### Tuning the strain normal to the plane of AuPd3 (Cu3Au type) by biaxial strain in the (110) plane

At which biaxial strain in the (110) plane does the strain normal to the plane of AuPd3 (Cu3Au type) come to −2.085 %, within 0.200 %? We answer this with calculations using EAM in LAMMPS 22 Jul 2025. Calculations were possible only at -2, -1, +1 and +2 %.

We start at +1 %, which gives −1.103 %. The value so far is too high. Since a crystal that is stretched in a plane usually gets thinner across it, the next setting should lie on the side that corrects this, so we try +2 %, which gives −2.072 %. Since the result now agrees with the target within the tolerance, no further runs are needed.